Using GPAW 26.7.0 with PBE, I determine which of 9 crystals of four elements has a mean nearest-neighbour distance of 2.172 Å, to within 0.020 Å, by calculating one candidate after another. I use the known mean atomic mass of each candidate, given in this table:

| candidate | mean atomic mass (u) |
|---|---|
| Li2HfCoP2 (P-4m2) | 52.21 |
| MnFeNiPd (Pmmm) | 68.97 |
| CoNiCl2F2 (Cmmm) | 37.75 |
| Ni2PtRuSi4 (Pm) | 65.73 |
| MgSnSeS (Pmm2) | 63.51 |
| Ba3V2CdO9 (P-3m1) | 51.35 |
| Zn2PbAsP (P4mm) | 88.77 |
| CoCuSeO (R3m) | 54.36 |
| Zr2HfTiS8 (C222) | 55.44 |

For crystals of four elements, earlier results show the mean atomic mass and the mean nearest-neighbour distance mostly rising together: a higher mean atomic mass, a larger mean nearest-neighbour distance. I choose the candidates with this in mind. For the first candidate, Zr2HfTiS8, the result is 2.478 Å. With the result above the target, I go to a lower mean atomic mass and calculate CoNiCl2F2 (37.75 u). It gives 2.182 Å. CoNiCl2F2 meets the target of 2.172 Å with 2.182 Å. The search took two runs.